Question: at which strain along [11-20] under uniaxial stress does the mean nearest-neighbour distance of In2BiP (R3m) reach 2.6449 Å, within 0.0005 Å? Calculations with PET-MAD-S 1.6 in UPET are used to answer it. Runs are available only at -2.4, -1.6, -0.8 and 0 %.

A first calculation at -1.6 % returns 2.6459 Å.

Current result: too high. It is known that stretching a crystal usually moves its atoms apart. That points to -2.4 %, which gives 2.6433 Å. The search ends without a match. The target of 2.6449 Å lies between the results for -2.4 % and -1.6 %, two neighbouring settings, but neither is within tolerance. The closest is -1.6 %, with 2.6459 Å. A straight line between the two results reaches the target at about -1.91 %.